The biaxial strain in the (001) plane is sought at which YSc4AlN6 (P4mm) has a volume per atom of 12.089 Å³ within 0.020 Å³. Each run is a MACE-MPA-0 calculation in MACE. Calculations are available only at -2, -1, 0, +1 and +2 %.

The search begins at -2 %, giving 11.642 Å³. The current value is too low. It is known that stretching a crystal usually gives it more volume, so the search moves to -1 % and obtains 11.754 Å³. The last two runs, joined by a straight line, reach the target at about +2.0 %. The run at +2 %, the nearest setting, yields 12.095 Å³. This meets the target within the tolerance, and no further runs are needed.